## Locating a desired density among crystals that contain vanadium

Which of 9 crystals that contain vanadium comes to a density of 7.4 g/cm³, within 0.1 g/cm³? Calculations with r2SCAN in VASP, made one candidate at a time, answer this. For all candidates the mean atomic mass is known beforehand, as shown here.

```
candidate  structure  mean atomic mass (u)
TaNb4VN6         P-6                 57.30
VTeO4         P2_1/c                 40.42
ZrTiVN3         P3m1                 38.68
La3VO6         P-62m                 56.37
VTlF8           Amm2                 40.73
V3Mo           Fm-3m                 62.19
RbV2BiO6       I-42m                 49.23
VMoO5           I4mm                 32.41
ZrTi2VO8          Cm                 30.49
```

Earlier results for crystals that contain vanadium show that those with a higher mean atomic mass mostly have a higher density, and I used this to guide the choice. I began with VTeO4, which gave 5.3 g/cm³. This is too low, so I turned to a crystal with a higher mean atomic mass: La3VO6, whose mean atomic mass is 56.37 u. It gave 4.7 g/cm³. With La3VO6, the value moved away from the target instead of toward it, so the mean atomic mass cannot be the only factor. To bring the value up, I chose V3Mo, whose mean atomic mass is higher at 62.19 u. Its result was 7.5 g/cm³. That places the crystal within the tolerance, and the search among the candidates ended there.